At what strain along [0001] under uniaxial stress would the volume per atom of GaInN2 (R3m) reach 13.86 Å³, within 0.01 Å³? Calculations with PBE+D3 in GPAW were used to find out. Only a fixed set of settings was available for the simulations: -0.5, 0, +0.5 and +1 %.

Starting at 0 %, the calculation returned 13.79 Å³.

The value so far was too low. Since stretching a crystal usually gives it more volume, the next run used +1 %, which gave 13.86 Å³.

The value was within the tolerance of the target, which ended the search after two runs.